The strain along [001] under uniaxial stress is varied until the volume per atom of SrWO4 (I4_1/a) lies within 0.01 Å³ of 14.72 Å³. The volume per atom is obtained with PET-MAD-S 1.6 in UPET. Only the settings 0, +1.2, +2.4 and +3.6 % are available for calculation.

At 0 %, the first run yields 14.64 Å³. The search has so far given a value that is too low. We used the fact that stretching a crystal usually gives it more volume to choose the next setting. That setting is +2.4 %. The result is 14.81 Å³. From a straight line through the last two results, the target lies at about +1.1 %. The next run is at +1.2 % and gives 14.72 Å³. This result matches the target of 14.72 Å³ within the tolerance. The search ends here, after three runs.